# Target minimum direct gap of WMoS4 (P-6m2): scan in strain along [11-20] under uniaxial stress

Calculations with GPAW 26.7.0 at the PBE0@PBE level are used to find the strain along [11-20] under uniaxial stress at which WMoS4 (P-6m2) has a minimum direct gap of 2.718 eV ± 0.010 eV. Before the property calculations, each structure was relaxed with PBE+D3(BJ). The data set contains runs at -2.4, -1.2, 0, +1.2 and +2.4 % and at no other settings.

The first run, at −2.4 %, gives 2.919 eV. After the first run, at a boundary setting, the value exceeded the target. The search continues on the one remaining side with 0 %, which yields 2.781 eV. A linear estimate based on the last two runs gives +1.1 %. The closest available setting is +1.2 %. It yields 2.714 eV. This is within the tolerance, and the search ends.